The aim is to find, among 13 crystals that contain oxygen, one with a Young's modulus of 146.4 GPa to within 5.0 GPa. Each candidate is calculated in turn with SevenNet-l3i5 in SevenNet. For each candidate, the formation energy is known from earlier calculations and is shown below.

```
candidate,structure,formation energy (eV/atom)
Sr2TaAlO6,P4/mcc,-3.0286
K2TaBiO6,Amm2,-1.8684
Zn3CuO4,Pm-3m,-1.0729
HfGeO3,cubic perovskite,-2.1263
SrCaZr2O6,Imm2,-3.2289
In2CO,R-3m,0.0167
MgZn4O5,R-3m,-1.5798
Ba3ZrNb2O9,P4/mmm,-2.9052
TaNbAg2O6,Fm-3m,-1.8541
Ti2GeSnO6,Fm-3m,-2.0553
BaSrZrTiO6,F-43m,-3.1602
ScTa2AlO8,P2,-3.0337
HgSiSnO,R3m,-0.1210
```

Candidates are chosen using a trend seen in earlier results for crystals that contain oxygen. Those with a higher formation energy mostly show a lower Young's modulus.

The first candidate is Ba3ZrNb2O9, and its Young's modulus comes out as 197.2 GPa. This is too high, so the next candidate has a higher formation energy: K2TaBiO6, with −1.8684 eV/atom. It gives 159.7 GPa. The straight line through the last two results reaches the target at a formation energy of about −1.5007 eV/atom. Next is MgZn4O5, whose formation energy of −1.5798 eV/atom is nearest, and the result is 168.4 GPa. With MgZn4O5, the result moved away from the target despite its formation energy. The formation energy is therefore not all that counts, and we continue. To bring the value down, the next candidate has a higher formation energy. This is Zn3CuO4 at −1.0729 eV/atom, giving 147.6 GPa. This is within the tolerance, so this crystal is the one sought.